## Finding the right strain along [0001] under uniaxial stress for a target mean nearest-neighbour distance of AuPdSn2 (P-3m1)

We want to find the strain along [0001] under uniaxial stress at which AuPdSn2 (P-3m1) has a mean nearest-neighbour distance of 2.7815 Å, to within 0.0010 Å. The calculations use PET-OMat-S in UPET. In this set of calculations, runs are possible at -1.5, -0.75, 0, +0.75 and +1.5 % and nowhere in between.

We start at 0 % and get 2.7903 Å.

So far the result is too high. We know that stretching a crystal usually moves its atoms apart. That points us to -1.5 %, and this run gives 2.7708 Å.

The last two runs, joined by a straight line, point to roughly -0.68 %. We take -0.75 %, the nearest option, which gives 2.7809 Å.

That meets the target: at -0.75 %, the value is 2.7809 Å, after three runs in total.